Screening of crystals of space group F-43m that contain oxygen for a target shear modulus

The shear modulus of 12 crystals of space group F-43m that contain oxygen is computed candidate by candidate at the MACE-MPA-0+D3(BJ) level in MACE until a value of 46.34 GPa within 3.00 GPa is obtained. Earlier calculations provide the mean nearest-neighbour distance of every candidate, and these values are collected below.

| candidate | mean nearest-neighbour distance (Å) |
|---|---|
| ZrSiO4 | 1.6885 |
| CaSO4 | 1.5970 |
| BaSrZrTiO6 | 2.1715 |
| TiSiO4 | 1.6549 |
| SiCO4 | 1.4094 |
| ZnWO4 | 1.8284 |
| Zn4SiSnO8 | 1.8943 |
| MgZnIn4O8 | 2.0768 |
| Sc4ZnCdO8 | 2.0821 |
| Mg4SiSnO8 | 1.8808 |
| BaSrZrPdO6 | 2.1936 |
| BaSrHfTiO6 | 2.1672 |

The choice of candidates is guided by earlier results for crystals of space group F-43m that contain oxygen, in which those with a larger mean nearest-neighbour distance mostly show a higher shear modulus.

1. For ZrSiO4, chosen as the starting candidate, the shear modulus is found to be 14.62 GPa.
2. A larger mean nearest-neighbour distance is sought next because the value is too low, and Zn4SiSnO8, with a mean nearest-neighbour distance of 1.8943 Å, gives 46.84 GPa.

This crystal is therefore the one sought, and the search was ended after two runs.